At what biaxial strain in the (001) plane does the Fermi velocity of Hf2NiRu (P4/mmm) reach 3.775 ×10⁵ m/s, within 0.020 ×10⁵ m/s? We answer this with PBE calculations in FLEUR. The crystal structures were relaxed beforehand with a different method, PBEsol. Pick from -1, 0, +1 and +2 %. Those are the only settings we can run.

The first run, at 0 %, gives 4.104 ×10⁵ m/s. This is above the target. One point alone shows no direction, so we add a run at -1 %. It gives 4.219 ×10⁵ m/s. Draw a straight line through the last two results. It hits the target near +2.9 %. We run at +2 %, the closest setting we have, and get 3.773 ×10⁵ m/s. The search ends here, after three runs, since this result meets the target within the tolerance.